### Search among crystals of space group R-3c for a given band gap

Candidates are drawn from 9 crystals of space group R-3c, and for each in turn the band gap is calculated with rSCAN in VASP. The aim is a value of 3.42 eV, within 0.20 eV. The table below lists the mean nearest-neighbour distance for each candidate, taken from earlier calculations.

| candidate | mean nearest-neighbour distance (Å) |
|---|---|
| Zr3O | 2.2671 |
| CdGeO3 | 1.9724 |
| Zr3N | 2.2626 |
| Al2O3 | 1.8527 |
| CaGeO3 | 1.8429 |
| CdSiO3 | 1.8984 |
| MgCO3 | 1.4472 |
| CaCO3 | 1.5012 |
| Zr3C | 2.3037 |

In earlier results for crystals of space group R-3c, those with a larger mean nearest-neighbour distance have mostly shown a smaller band gap. The search makes use of this.

1. The first calculation, for MgCO3, yields 5.72 eV.
2. The result exceeds the target. The next candidate is therefore CaGeO3, whose mean nearest-neighbour distance is larger at 1.8429 Å, and it yields 3.39 eV.

The result falls within the tolerance of the target, so this is the crystal being sought.